The question was which of 11 crystals that contain silver would reach a maximum atomic spin moment of 3.706 μB, to within 0.100 μB. To answer it, the maximum atomic spin moment was calculated for one candidate after another with PBEsol, using Quantum ESPRESSO 7.5. From earlier calculations, the density of states near the Fermi level of every candidate was already known. These values are listed below.

```
candidate	DOS within 0.2 eV of the Fermi level (states/eV per atom)
NiAgO2 (P6_3/mmc)	0.61
Co3Ag (Pmmm)	1.08
Fe2Co3Ag3 (P4mm)	0.78
VInAgF6 (F-43m)	0.91
NiAg (WC type)	1.16
Mn2NiAgSb2 (R3m)	0.31
CoCu2Ag (R-3m)	0.71
LiMnAgS2 (I-4m2)	0.28
Mn2CuAgSb2 (P-4m2)	0.53
CoAg (P3m1)	0.56
Ni2AgAu (P2/m)	1.10
```

Since earlier results for crystals that contain silver mostly paired a higher density of states near the Fermi level with a smaller maximum atomic spin moment, this was used to decide which candidate to try.

For the first candidate, Co3Ag, the maximum atomic spin moment was 1.760 μB. The value was too low. The next candidate therefore had a lower density of states near the Fermi level: NiAgO2, with 0.61 states/eV per atom, which gave 0.508 μB. With NiAgO2, the value moved away from the target instead of toward it. This showed that the density of states near the Fermi level alone did not decide the result, and the search was continued. To bring the value up, a candidate with a lower density of states near the Fermi level was needed. The choice was LiMnAgS2, at 0.28 states/eV per atom, and its result was 3.710 μB. This identified the crystal that had been sought, so no more candidates were checked.